## Selection among crystals of four elements by Young's modulus

Here the aim was a Young's modulus of 104 GPa, within 5 GPa, among 8 crystals of four elements. Each candidate was calculated in turn at the PET-MAD-S 1.6 level in UPET 0.3.1.

The volume per atom of each candidate, known from earlier calculations, is listed in the following table.

| candidate | structure | volume per atom (Å³) |
|---|---|---|
| TiNb2MoN4 | P-6m2 | 10.4 |
| Li2Pt3SN8 | R-3m | 10.7 |
| Al5Ga3As4P4 | Cm | 22.1 |
| MgInS2I | P2/m | 26.9 |
| Ba2MgWS6 | Fm-3m | 23.1 |
| Ga10Sb7As2P | Pm | 26.7 |
| Cd4Te2SeS | P3m1 | 30.9 |
| Na6WSnO8 | P2 | 12.1 |

For crystals of four elements, earlier results indicate that the Young's modulus is mostly lower where the volume per atom is larger. This served as a guide in the search.

For Na6WSnO8, the first candidate, the calculated Young's modulus is 113 GPa. Next, Al5Ga3As4P4 was chosen for its larger volume per atom of 22.1 Å³, since the previous value was too high. It yields 106 GPa. Since its value matches the target of 104 GPa within the tolerance, this crystal is the one that was looked for.